### Minimum direct gap of Sc4AlIn2N7 (R3m) as a function of strain along [0001] under uniaxial stress

The task is to find the strain along [0001] under uniaxial stress at which the minimum direct gap of Sc4AlIn2N7 (R3m) reaches 1.69 eV, within 0.01 eV. PBE calculations in Quantum ESPRESSO provide the answer. The setup permits calculations at -1.5, -0.75, 0, +0.75 and +1.5 % and at no other settings.

A first calculation at 0 % returns 1.74 eV. Too high. Since one point does not fix the direction, a second run at +0.75 % follows and yields 1.69 eV. That result meets the tolerance, and the search ends after two runs.